The aim is to find the biaxial strain in the (110) plane that brings the band gap of BN (zinc blende) to 4.367 eV, within 0.010 eV. Each run is a PBE calculation in FLEUR MaX-R8.1. Structural relaxation was done beforehand, with PBEsol. For reference, the available settings are 0, +1, +2 and +3 %, and no others.

Starting at 0 %, the calculation gives 4.472 eV. A value above the target at the outermost setting leaves settings on one side only. The next, +1 %, yields 4.367 eV. This lies within the tolerance, so the search ends after two runs.